Looking for the right minimum direct gap among crystals of space group Cm

Which of 14 crystals of space group Cm has a minimum direct gap of 6.645 eV, within 0.100 eV? We calculate the minimum direct gap with HSE06 in VASP 6.6.1, one candidate at a time. The structures used here come from an earlier relaxation with PBEsol.

The table below lists the mean atomic mass of each candidate, which is already known.

```
candidate     mean atomic mass (u)
Cd4Se3S                       89.8
Na2HgSiTeSe3                  79.9
Al4SbAs2P                     51.3
AlIn5N6                       57.1
YSc2AlN4                      32.7
HfSiC2                        57.6
Cd2MoSiO7                     41.9
AlIn2Sb2P                     88.5
CdPbSe2                      119.4
Mg2CdHgTe4                   109.0
Mg4TeSe3                      57.7
Sc2SiGeO7                     27.5
Ga4Sb2AsP                     78.5
Au2HgSiTeSe3                 123.4
```

Earlier results tell us something useful here: among crystals of space group Cm, the minimum direct gap is mostly smaller when the mean atomic mass is higher. The choice of candidates follows this trend. We start with HfSiC2. Its minimum direct gap is 1.516 eV. Since we are below the target, we move to a lower mean atomic mass and try Sc2SiGeO7, with a mean atomic mass of 27.5 u. This gives 6.685 eV. This is within the tolerance, so this crystal is the one we were looking for.